## Locating a target minimum direct gap among crystals of four elements

Which of 12 crystals of four elements has a minimum direct gap of 2.387 eV, within 0.300 eV? We answer this by calculating candidates one by one with DD-r2SCANH in VASP 6.6.1. The crystal structures had been relaxed beforehand with r2SCAN.

The mean atomic mass of each candidate is already known and is listed below.

| candidate | mean atomic mass (u) |
|---|---|
| Si3Ge2SnN8 (Cc) | 32.9 |
| LiAlC2O6 (R-3) | 15.4 |
| Si2GeSnO8 (Pm) | 31.3 |
| Y2ScAg3O6 (C2/m) | 53.5 |
| K2TaNbO6 (Cm) | 44.8 |
| Sc2AlIn2N5 (R3m) | 41.7 |
| KAlC2O6 (R-3) | 18.6 |
| LaAl2BiO6 (P4/mmm) | 49.8 |
| HfSi2GeO8 (Pm) | 36.3 |
| Sr2ZrTiO6 (P4/mmm) | 41.0 |
| AlGaInAs3 (Imm2) | 72.7 |
| Sc2GaInN4 (Cmmm) | 41.3 |

In earlier results for crystals of four elements, the mean atomic mass and the minimum direct gap mostly move in opposite directions, those with a higher mean atomic mass having a smaller minimum direct gap. We follow this trend in choosing.

1. The search opens with LaAl2BiO6, whose minimum direct gap is 5.000 eV.
2. Since the result is too high, we move to AlGaInAs3, whose mean atomic mass of 72.7 u is higher. Its result is 1.396 eV.
3. Being below the target, this points to a lower mean atomic mass, so we try Y2ScAg3O6 at 53.5 u. It yields 4.393 eV.

Here the search comes to an end without success. According to the guiding rule and the values computed so far, the wanted crystal should have a mean atomic mass from 53.5 u to 72.7 u, but no untried candidate lies in that range. The nearest result was that of AlGaInAs3, 1.396 eV.